The task is to pick from 9 crystals that contain silicon the one whose minimum direct gap is 6.5 eV, to within 0.2 eV. Each candidate in turn is calculated with r2SCAN, using Quantum ESPRESSO. PBE was used for the relaxation that preceded these calculations. The table gives the known mean atomic mass of each candidate.

```
candidate     structure  mean atomic mass (u)
MgSiP2           Pna2_1                 28.58
HfSi5C6            P3m1                 32.58
ZrHfTiSiO8        I-4m2                 39.47
MoSi2            P6_222                 50.71
ZnSiN2             P3m1                 30.37
ZrSiO4            P-6m2                 30.55
MgSiN2           Pna2_1                 20.10
SiO2             P3_221                 20.03
RuSi        zinc blende                 64.58
```

Among crystals that contain silicon, those with a higher mean atomic mass mostly have a smaller minimum direct gap, according to earlier results. The search follows this.

The first calculation, for RuSi, gives a minimum direct gap of 0.4 eV. This lies below the target. We move to a lower mean atomic mass and pick MgSiP2 (28.58 u). It gives 2.3 eV. The value is too low. Next comes SiO2, whose mean atomic mass is lower, at 20.03 u. It gives 6.5 eV. This crystal fits. No further candidate is needed.